The question is which of 13 crystals that contain cerium reaches a longitudinal speed of sound of 6.87 km/s, with a tolerance of 0.10 km/s. MACE-MPA-0 calculations in MACE 0.3.16 test one candidate at a time. Earlier calculations supply the mean nearest-neighbour distance for all candidates, which are listed here.

```
candidate            mean nearest-neighbour distance (Å)
Ce2AlRuO6 (P4/mmm)                                  2.05
LaCeZn17 (R3m)                                      2.66
CeNi4Sn (Cmmm)                                      2.54
Ce2TiO6 (P-3m1)                                     2.19
CaCeZr2O7 (Imma)                                    2.16
CeNi4Ge (Cmmm)                                      2.50
CeB6 (Pm-3m)                                        1.83
CeAsO4 (I4_1/a)                                     1.86
CeCu2BiSe2O2 (P4mm)                                 2.43
CeNi4Pb (Cmmm)                                      2.55
CeYO3 (P3m1)                                        2.33
CeNO4 (Cmcm)                                        1.56
Ce2CuO4 (I4/mmm)                                    2.20
```

Within crystals that contain cerium, mean nearest-neighbour distance and longitudinal speed of sound mostly move in opposite directions in earlier results, with a larger mean nearest-neighbour distance giving a lower longitudinal speed of sound. This guides which candidate comes next.

The first calculation, for Ce2TiO6, gives 6.60 km/s.

That is too low, so a crystal with a smaller mean nearest-neighbour distance comes next: CaCeZr2O7, with 2.16 Å. It gives 6.86 km/s.

This crystal is the one that was looked for, so the search ends here.